The search looks among 14 crystals of space group Fm-3m for one with a band gap of 4.24 eV, within 0.30 eV. Each candidate is calculated in turn with HSE06@PBE in GPAW 26.7.0. The crystal structures had been relaxed with r2SCAN before these calculations.

The table below gives the known mean atomic mass of every candidate.

| candidate | mean atomic mass (u) |
|---|---|
| Ag2SnBr6 | 90 |
| Rb2TeI6 | 118 |
| K2NaAsCl6 | 39 |
| Ca2ZrSnO6 | 39 |
| Na2PtI6 | 111 |
| Cs2PdCl6 | 65 |
| K3Sb | 60 |
| K2SnF6 | 35 |
| K2GeF6 | 29 |
| Li3Bi | 57 |
| Li3Sb | 36 |
| Rb2PdBr6 | 84 |
| Cs2TeI6 | 128 |
| K2SiF6 | 24 |

In crystals of space group Fm-3m, the mean atomic mass and the band gap mostly move in opposite directions, as earlier results show. Those with a higher mean atomic mass thus tend to have a smaller band gap. This guided the search.

The search starts with K2GeF6. The result is 8.72 eV. The result is above the target. So the next candidate has a higher mean atomic mass: Rb2PdBr6, at 84 u. It gives 1.43 eV. A straight line through the last two results puts the target at a mean atomic mass of about 63 u. Of the remaining candidates, Cs2PdCl6 comes nearest, with 65 u. It gives 2.65 eV. The value is too low. The search moves to a lower mean atomic mass. K2NaAsCl6, with 39 u, gives 4.03 eV. This crystal is the one sought. The search needed four runs in total.